At which share of Si replaced by Ge does the lattice parameter a of Si3N4 (Fd-3m) equal 8.0880 Å, within 0.0200 Å? Calculations with PBEsol in GPAW settle it. The search is limited to 0, 33.3, 66.7, 83.3 and 100 %. Runs cannot be made at any other setting.

At 83.3 %, the first calculation gives 8.1688 Å. The value is above the target. One run does not show which way to go. So a second run is made at 100 %, giving 8.2482 Å. A straight line through the last two runs reaches the target at about 66 %. The nearest available setting is 66.7 %. It gives 8.0880 Å. The result meets the target of 8.0880 Å within the tolerance. The search stops after three runs.